At which biaxial strain in the (001) plane does SrWO4 (I4_1/a) attain a mean nearest-neighbour distance of 1.9134 Å (tolerance 0.0010 Å)? This is addressed with PBEsol calculations performed in VASP. Calculations are available only at the following settings: -4.5, -3, -1.5 and 0 %.

At -1.5 %, the initial calculation yields 1.9219 Å. The result so far is too high. Given that stretching a crystal usually moves its atoms apart, -3 % is chosen next and yields 1.9131 Å. This agrees with the target within the tolerance. The search ends after two runs. The interpolated setting for exactly 1.9134 Å is about -2.95 %.